We determine the strain along [0001] under uniaxial stress for which the mean nearest-neighbour distance of Si5Ge3SnC3 (P3m1) comes to 2.0928 Å, within 0.0004 Å, by a sequence of calculations with GFN1-xTB in tblite. At settings other than -1, -0.5, 0, +0.5 and +1 %, no runs could be done.

The search begins at 0 %, where the result is 2.0957 Å. The current result is too high, and stretching a crystal usually moves its atoms apart. This fixes the side on which the next setting is chosen. At −0.5 % the calculation gives 2.0936 Å. The change was in the right direction but insufficient, so the setting is moved further to −1 %. This gives 2.0915 Å. No available setting meets the tolerance. The target of 2.0928 Å lies between the results for the neighbouring settings −1 % and −0.5 %, of which −0.5 % comes closer, at 2.0936 Å. A straight line through the two results reaches the target near −0.69 %.